## Identification of a crystal with a prescribed net spin moment per atom among films that contain nickel

Which of 10 films that contain nickel has a net spin moment per atom of 0.54 μB, to within 0.05 μB, is determined by calculating one candidate after another with vdW-DF-cx in SIESTA. The geometries were not relaxed in these calculations but had been optimized earlier with PBEsol.

The density of states near the Fermi level of each candidate, known from earlier calculations, is listed in the following table.

| candidate | crystal structure | film | DOS within 0.2 eV of the Fermi level (states/eV per atom) |
|---|---|---|---|
| NiPt(11-20) | WC type | 5.4 Å | 1.9 |
| Fe3Ni5Ru2(110) | – | 9 Å, Ru at the surface | 1.5 |
| FeNiB(010) | Ima2 | 10.0 Å | 0.8 |
| FeNi(100) | P4/nmm | 7.3 Å | 1.1 |
| Ni5Pd(001) | P2/m | 12.2 Å | 1.8 |
| Fe5CoNi2(010) | Cmm2 | 9.6 Å | 1.1 |
| NiCu(001) | C2/m | 17.0 Å | 1.2 |
| CoNiRu(010) | Pmm2 | 8.9 Å | 1.5 |
| Fe3Ni5Cu2(110) | – | 9 Å, Cu at the surface | 0.8 |
| NiPd3(001) | C2/c | 4.4 Å | 1.7 |

Among films that contain nickel, earlier results indicate that the net spin moment per atom is mostly smaller where the density of states near the Fermi level is higher. This trend was used in selecting candidates. A first calculation is performed for FeNi(100) and yields a net spin moment per atom of 1.66 μB. Since the value is too high, the search moves to a higher density of states near the Fermi level. For NiPt(11-20), with 1.9 states/eV per atom, 0.53 μB is obtained. As this value lies within the tolerance of the target, the search among the crystals was concluded with this candidate.